## KLaTe2 (R-3m): adjusting strain along [1-100] under uniaxial stress to reach a given band gap

This entry determines, by PBEsol calculations in FLEUR, the strain along [1-100] under uniaxial stress at which KLaTe2 (R-3m) attains a band gap of 1.495 eV within 0.010 eV. For this question I am restricted to runs at -3, -2, -1 and 0 %.

A first calculation at 0 % yields 1.530 eV. I began at an extreme setting, and the value came out too high. That leaves the settings on a single side, and of these I take −2 % next. The result is 1.421 eV.

The linear estimate through the last two points is −0.6 %. Taking the nearest available setting, −1 %, I obtain 1.476 eV. The target of 1.495 eV lies between the results for −1 % and 0 %, which are neighbouring settings, but neither result is within the tolerance. The closest is −1 %, with 1.476 eV. A straight line between the two results reaches the target at about −0.6 %.